Of 13 crystals of space group C2/m, one with a band gap of 2.338 eV, within 0.100 eV, is sought. Each candidate is calculated in turn with HSE06 in VASP. The geometries used here come from a relaxation with PBEsol. Known in advance, the mean atomic mass of every candidate:

```
candidate	mean atomic mass (u)
ScInO3	42
TaZnCdN3	67
Y2Hf2O7	59
Sc2Ti2S7	37
Sc2Ti2Se7	67
Pb2OF5	66
Bi4PIO4	106
Bi4PBrO4	101
MnBi2Se4	113
CdSnO3	56
Ti2Ag5F13	44
VZn2AsO7	34
Bi4PClO4	97
```

In earlier results for crystals of space group C2/m, the band gap is mostly smaller where the mean atomic mass is higher. This is used to select among the candidates. For Bi4PBrO4, the first candidate, the band gap is 0.857 eV. The result falls short of the target. Next: TaZnCdN3, whose mean atomic mass is lower (67 u). Result: 2.188 eV. Linear estimate from the last two results: mean atomic mass about 63 u. Closest remaining candidate: Pb2OF5, at 66 u. Result: 1.830 eV. The result for Pb2OF5 moved away from the target, against the rule of thumb. So mean atomic mass is not all that counts. The search continues. Since the last result is too low, the next candidate has a lower mean atomic mass: CdSnO3, at 56 u, giving 2.391 eV. The target is 2.338 eV, and this crystal meets it. Total: four runs.